Choosing from crystals that contain aluminium on the basis of minimum optical phonon frequency

The 16 crystals that contain aluminium considered here are calculated one at a time with EAM in LAMMPS 22 Jul 2025, until one gives a minimum optical phonon frequency of 76.6 cm⁻¹ within 4.0 cm⁻¹.

Values of the bulk modulus from earlier calculations are given for each candidate in the table below.

```
candidate	bulk modulus (GPa)
Al3CoNi (R3m)	124.06
Ti7Al4Cu3 (P4mm)	82.68
TiAlAg (P3m1)	85.52
Al7Ni (C2/m)	87.57
Al3CuPt (P3m1)	87.31
Al2CoNi (Cmcm)	161.84
Al4Pt (I4/m)	141.05
ZrAlAg (Imma)	119.97
AlCuAg (P3m1)	120.16
Al7Ag (P-6m2)	87.99
TaAl10Cu (R-3)	82.63
Ti2Al2Cu (R3m)	84.37
Al2NiCuPt (P3m1)	108.78
Al6Co (C2/m)	83.58
Ti7Al4Ag3 (P4mm)	82.62
TaAl6Cu (P4/mmm)	86.87
```

Earlier results for crystals that contain aluminium show that those with a higher bulk modulus mostly have a higher minimum optical phonon frequency. This guides the choice of candidate.

Al3CuPt is taken first. Its minimum optical phonon frequency is 62.0 cm⁻¹.

With the result below the target, Al7Ag follows, having a bulk modulus of 87.99 GPa, which is higher. Its result is 32.6 cm⁻¹.

The result for Al7Ag moved away from the target, against the rule of thumb, so the bulk modulus evidently does not decide the matter alone. With the result below the target, ZrAlAg follows, having a bulk modulus of 119.97 GPa, which is higher. Its result is 60.2 cm⁻¹.

The straight line through the two most recent results meets the target at a bulk modulus of about 138.97 GPa. Nearest of the rest is Al4Pt, at 141.05 GPa, with a result of 135.4 cm⁻¹.

From the last two results, a linear estimate suggests a bulk modulus of about 124.57 GPa. The remaining candidate nearest to this is Al3CoNi (124.06 GPa), giving 102.2 cm⁻¹.

The result exceeds the target. The next candidate is therefore AlCuAg, whose bulk modulus is lower at 120.16 GPa, and it yields 77.7 cm⁻¹.

This crystal meets the target within the tolerance and is the one sought, found after six runs.